Goal: a minimum direct gap of 0.780 eV, within 0.090 eV, among 8 films with (110) faces. Candidates are calculated singly with PBEsol+D3(BJ) in SIESTA 5.4.2.

From earlier calculations, the candidates have the following mean nearest-neighbour distances:

```
candidate    crystal structure                    film  mean nearest-neighbour distance (Å)
HgS(110)           zinc blende                   8.3 Å                                 2.49
ZnO(110)             rock salt                  15.1 Å                                 2.08
ZnSe(110)          zinc blende                   6.0 Å                                 2.42
CaSO4(110)               F-43m                   6.0 Å                                 1.62
In2SbP(110)                  –   9 Å, P at the surface                                 2.64
MgO(110)             rock salt                   7.5 Å                                 2.04
MgZnO2(110)             P4/mmm                  17.0 Å                                 2.10
InSb(110)                    –  9 Å, Sb at the surface                                 2.82
```

The choice of candidate rests on a trend from earlier results for films with (110) faces. Those with a larger mean nearest-neighbour distance mostly show a smaller minimum direct gap. We start with MgZnO2(110) and obtain 2.936 eV. Above the target: the next choice is In2SbP(110), with a larger mean nearest-neighbour distance of 2.64 Å, giving 0.607 eV. Linear estimate for the mean nearest-neighbour distance: about 2.60 Å. The nearest remaining candidate, HgS(110) at 2.49 Å, gives 0.982 eV. Outcome of the search: no crystal found. The guiding rule, applied to the data collected, narrows the mean nearest-neighbour distance of the wanted crystal to the range from 2.49 Å to 2.64 Å. No candidate left untried has a mean nearest-neighbour distance inside it. Closest so far: In2SbP(110), at 0.607 eV.